To find the biaxial strain in the (001) plane that gives SiGe5 (Imm2) a density of 4.792 g/cm³ (within 0.006 g/cm³), I ran UPET 0.3.1 with PET-OMAD-S at several settings. The calculations can only be done at -0.75, 0, +0.75 and +1.5 %, so those are the values to pick from.

The starting point was 0 %, which gave 4.871 g/cm³.

So far the value is too high. Since stretching a crystal usually lowers its density, the next setting should be +0.75 %. It gives 4.831 g/cm³.

A linear estimate from the last two runs puts the target near +1.48 %. I used +1.5 %, the closest setting available. The result was 4.792 g/cm³.

This lies within the tolerance of the target. The search took three runs.